# A target minimum direct gap among crystals of three elements

The target is a minimum direct gap of 1.192 eV, with a tolerance of 0.100 eV, among 8 crystals of three elements. Each candidate is calculated in turn with HSE06@PBE in GPAW 26.7.0. All structures were first relaxed with r2SCAN, and these relaxed structures were used here. Below, each candidate is shown with its mean atomic mass, which is available in advance.

```
candidate	structure	mean atomic mass (u)
GaTlTe2	I4/mcm	132.3
Hf3Si3N8	R3	52.3
K4Br2O	I4/mmm	47.5
Al2Ga3Sb5	C2	87.2
GaHO2	Pnnm	25.7
CsSnBr3	cubic perovskite	98.3
Ca4P2O	I4/mmm	34.0
Ca2GeO4	Pbam	31.0
```

Earlier results for crystals of three elements show that those with a higher mean atomic mass mostly have a smaller minimum direct gap. This guides the choice of candidates.

Starting with GaTlTe2, the calculation gives 0.920 eV. Since the value is below the target, a candidate with a lower mean atomic mass is chosen: CsSnBr3, at 98.3 u. Its result is 0.785 eV. Contrary to the rule of thumb, CsSnBr3 took the value further from the target. Clearly mean atomic mass does not decide everything, and the search continues. Since the value is below the target, a candidate with a lower mean atomic mass is chosen: Al2Ga3Sb5, at 87.2 u. Its result is 1.198 eV. That makes it the crystal sought, and the search stops after three runs.